For YRh3B (Pm-3m), the biaxial strain in the (110) plane yielding a volume per atom of 15.108 Å³ to within 0.040 Å³ is sought. r2SCAN calculations with VASP are used for this purpose. Runs could be performed at 0, +1.5, +3 and +4.5 % only.

The search is started at 0 %, where 14.592 Å³ is obtained. Because stretching a crystal usually gives it more volume and the current value was too low, +1.5 % was chosen for the next run, giving 14.846 Å³. A linear estimate from the last two runs places the target near +3.0 %, so the closest available setting, +3 %, is used next and yields 15.118 Å³. The result falls within the tolerance, and the search was terminated at this point.